# Search for the biaxial strain in the (100) plane that gives KNaZrN2 (P-4m2) the wanted energy above the undeformed crystal

For KNaZrN2 (P-4m2), the biaxial strain in the (100) plane was sought at which the calculated energy above the undeformed crystal equals 0.23 meV/atom within 0.07 meV/atom. All runs used PBEsol in VASP. Only the settings -2, -1, +1 and +2 % were accessible in the calculations.

A value of -0.02 meV/atom is obtained in the first run, at +1 %. One value that is too low does not indicate how the setting should change, so +2 % is tried next and gives -0.20 meV/atom. Since the result moved the wrong way, -2 % is tried next, which lies on the other side and gives 1.27 meV/atom. As -2 % and +1 % give results on either side of the target, the search continues at -1 %, which lies between them. The value there is 0.24 meV/atom. This lies within the tolerance, so the search ends here.